Crystals of space group R-3m with a prescribed maximum zone-centre phonon frequency without LO shift

Calculations with SevenNet-0 in SevenNet, one candidate at a time, are to find which of 13 crystals of space group R-3m has a maximum zone-centre phonon frequency without LO shift of 383.99 cm⁻¹ within 10.00 cm⁻¹. For each candidate the mean nearest-neighbour distance is known from earlier calculations and appears in the following table.

| candidate | mean nearest-neighbour distance (Å) |
|---|---|
| Ba2IN | 3.05 |
| Mn5Al2 | 2.42 |
| GaSbN2 | 2.25 |
| CuMo3 | 2.67 |
| MnCuS2 | 2.47 |
| Ni3Ir | 2.51 |
| Rb2Sn2O3 | 2.38 |
| CuBiF4 | 2.34 |
| Sc3Zn2AlO8 | 2.00 |
| InCuF4 | 2.21 |
| LiAuCl2 | 2.64 |
| Nb7Pt6 | 2.67 |
| BaReF6 | 2.09 |

In crystals of space group R-3m, as earlier results show, the maximum zone-centre phonon frequency without LO shift mostly falls as the mean nearest-neighbour distance rises, being lower where the mean nearest-neighbour distance is larger, and the choice follows this. First, GaSbN2 is calculated, giving 578.51 cm⁻¹. Since the result lies above the target, the next candidate should have a larger mean nearest-neighbour distance. The choice is CuMo3 (2.67 Å), giving 258.34 cm⁻¹. The last two results, joined by a straight line, point to a mean nearest-neighbour distance of about 2.51 Å. Of the remaining crystals, Ni3Ir, with 2.51 Å, is closest and gives 286.45 cm⁻¹. The result is too low, which points to a smaller mean nearest-neighbour distance. The next candidate is therefore CuBiF4, with a mean nearest-neighbour distance of 2.34 Å, and it gives 382.02 cm⁻¹. The search ends with CuBiF4, whose value of 382.02 cm⁻¹ meets the target, after four runs.